The question addressed here is at which biaxial strain in the (001) plane the maximum zone-centre phonon frequency without LO shift of LuNiBi (half-Heusler) comes to 186.34 cm⁻¹ within 0.40 cm⁻¹. Calculations with PBEsol in GPAW provide the answer. Runs can be carried out at -1.5, -1, -0.5 and 0 %, and at no other setting.

A first calculation at 0 % yields 183.59 cm⁻¹. The value from the first run, made at the end of the available range, is too low. The search accordingly moves to the settings that remain on one side, beginning with -0.5 %, which gives 186.46 cm⁻¹. This satisfies the tolerance, which concludes the search.